Goal: an elastic constant C33 of 49.50 GPa (tolerance 2.00 GPa) among 13 crystals that contain mercury. Method: PET-OMat-S+D3(BJ) in UPET, one candidate per run.

From earlier calculations I already have the volume per atom for every candidate, as shown in the following table.

| candidate | volume per atom (Å³) |
|---|---|
| Cu2HgGeTe4 (I-42m) | 28.2 |
| KHgSb (P6_3/mmc) | 33.7 |
| Cd2HgTe3 (I-4m2) | 34.9 |
| HgPbTe2 (R3m) | 37.2 |
| TlAgHg2Te4 (I-42m) | 35.0 |
| ZnHg2Te3 (I-4m2) | 32.7 |
| Cd3HgTe3S (R3m) | 32.1 |
| HgCdSe2 (R3m) | 29.1 |
| Zn3HgTe4 (P3m1) | 29.9 |
| ZnCdHgSe3 (P3m1) | 26.9 |
| CdHgTeS (P3m1) | 30.0 |
| HgPbSe2 (P3m1) | 31.9 |
| Hg5Te4Se (I-4) | 34.0 |

To choose among the candidates, I rely on earlier results for crystals that contain mercury, which show that those with a larger volume per atom mostly have a lower elastic constant C33.

I began with HgPbTe2, whose elastic constant C33 I calculated as 28.47 GPa.

The result is below the target. Next came Hg5Te4Se, with a smaller volume per atom of 34.0 Å³, which gave 49.96 GPa.

That matches the target of 49.50 GPa within the tolerance, so this is the crystal I was after.